Picking one of the crystals that contain sulfur by its mean nearest-neighbour distance

This page tracks a search through 13 crystals that contain sulfur for a mean nearest-neighbour distance of 2.4615 Å within 0.0200 Å, with each candidate calculated separately in UPET at the PET-OMAD-S level.

Each candidate's mean atomic mass is known in advance, as shown in the following table.

```
candidate   structure  mean atomic mass (u)
ZnHg5SeS5          P2                   109
MoSO             Cmmm                    48
Zn6Te2SeS3       P3m1                    69
Zn4SeS3            Cm                    55
Na2PtS2          Immm                    61
Tl2Ni3S2         R-3m                    93
CsK2La3S6        C2/m                    68
CuCSN             R3m                    30
Co9S8           Fm-3m                    46
MgCdSn2S4        Cmmm                    63
Al2TeS2        I4_1md                    49
Zn3BeSeS3        P3m1                    48
Mg3Cu2P2S      P4/mmm                    37
```

Among crystals that contain sulfur, a higher mean atomic mass has mostly gone together with a larger mean nearest-neighbour distance in earlier results. We use this to choose the next candidate.

A first calculation for Zn6Te2SeS3 gives a mean nearest-neighbour distance of 2.3891 Å. Because the result is too low, we choose Tl2Ni3S2 next, whose mean atomic mass of 93 u is higher. Its value is 2.3183 Å. The result for Tl2Ni3S2 moved away from the target, against the rule of thumb, so the mean atomic mass is clearly not all that counts. The search continues. Because the result is too low, we choose ZnHg5SeS5 next, whose mean atomic mass of 109 u is higher. Its value is 2.4610 Å. With this result the search is complete, as this crystal is the one we set out to find.